### Looking through zinc-doped crystals for the right substitution energy

In this example we search 10 zinc-doped crystals for one with a substitution energy of 1.02 eV, within 0.10 eV. Each candidate's substitution energy is calculated in turn with LDA in VASP. Here is the distance to the site's neighbours of each candidate, as found in earlier calculations.

```json
[
  {"candidate": "NiPtSi2", "crystal structure": "Pmn2_1", "defect": "Zn-doped, cell of 32 atoms", "mean distance to neighbours (Å)": 2.6366},
  {"candidate": "CdTe", "crystal structure": "zinc blende", "defect": "Zn-doped, cell of 32 atoms", "mean distance to neighbours (Å)": 2.6225},
  {"candidate": "Al10WMo", "crystal structure": "P312", "defect": "Zn-doped, cell of 36 atoms", "mean distance to neighbours (Å)": 2.7422},
  {"candidate": "AuPd", "crystal structure": "R-3m", "defect": "Zn-doped, cell of 32 atoms", "mean distance to neighbours (Å)": 2.7504},
  {"candidate": "LiAlO2", "crystal structure": "R-3m", "defect": "Zn-doped, cell of 64 atoms", "mean distance to neighbours (Å)": 2.1890},
  {"candidate": "Al6CuAg", "crystal structure": "P4/mmm", "defect": "Zn-doped, cell of 32 atoms", "mean distance to neighbours (Å)": 2.7982},
  {"candidate": "GaInO3", "crystal structure": "P6_3/mmc", "defect": "Zn-doped, cell of 30 atoms", "mean distance to neighbours (Å)": 2.0850},
  {"candidate": "Ti3Hg", "crystal structure": "Cu3Au type", "defect": "Zn-doped, cell of 32 atoms", "mean distance to neighbours (Å)": 2.7833},
  {"candidate": "Al8Cu3Ru", "crystal structure": "C222", "defect": "Zn-doped, cell of 36 atoms", "mean distance to neighbours (Å)": 2.5933},
  {"candidate": "LiHg3", "crystal structure": "P6_3/mmc", "defect": "Zn-doped, cell of 24 atoms", "mean distance to neighbours (Å)": 3.0211}
]
```

Earlier results for zinc-doped crystals show that those with a larger distance to the site's neighbours mostly have a lower substitution energy. We use this to guide our choice.

First, Zn-doped Al6CuAg: the calculation gives 0.15 eV. We are below the target, so we go to Zn-doped NiPtSi2, whose distance to the site's neighbours is smaller at 2.6366 Å. This gives 1.98 eV. The last two results define a straight line that reaches the target at a distance to the site's neighbours of about 2.7214 Å. Zn-doped Al10WMo, with 2.7422 Å, is the closest of the remaining crystals, and it gives 0.35 eV. Here the search finishes, and it has not turned up the crystal we wanted. Based on our results and on the rule used to choose candidates, a distance to the site's neighbours between 2.6366 Å and 2.7422 Å would be expected, but none of the candidates still untried has one. Of everything we computed, Zn-doped Al10WMo's value of 0.35 eV was the closest.